Matching a target estimated Vickers hardness within a set of crystals that contain phosphorus

Target: an estimated Vickers hardness of 26.05 GPa, within 0.90 GPa, among 15 crystals that contain phosphorus. Candidates are calculated one at a time with r2SCAN+rVV10 in VASP 6.6.1.

The table below lists the bulk modulus of every candidate, taken from earlier calculations.

| candidate | bulk modulus (GPa) |
|---|---|
| In3AsP2 (P3m1) | 67.72 |
| Al2In2SbP3 (Pm) | 69.86 |
| Ga3As2P (I-4m2) | 79.01 |
| In4AsP3 (P-43m) | 67.47 |
| Al3As2P (I-4m2) | 82.70 |
| BP (wurtzite) | 172.55 |
| BP (zinc blende) | 172.55 |
| Ga3AsP2 (P3m1) | 84.83 |
| In4AsPN2 (P-42m) | 92.43 |
| Ga3P2N (P3m1) | 105.48 |
| In3As2P (I-4m2) | 63.29 |
| InBSbP (R3m) | 79.81 |
| Al2In2AsP3 (Pm) | 77.32 |
| InP (wurtzite) | 70.57 |
| GaIn3P4 (P-43m) | 74.97 |

The choice relies on earlier results for crystals that contain phosphorus: where the bulk modulus is higher, the estimated Vickers hardness is mostly higher. Ga3As2P is calculated first: 7.63 GPa. That is too low. Next comes a crystal with a higher bulk modulus: BP (wurtzite), at 172.55 GPa. It gives 26.58 GPa. This crystal satisfies the search for 26.05 GPa. Total: two runs.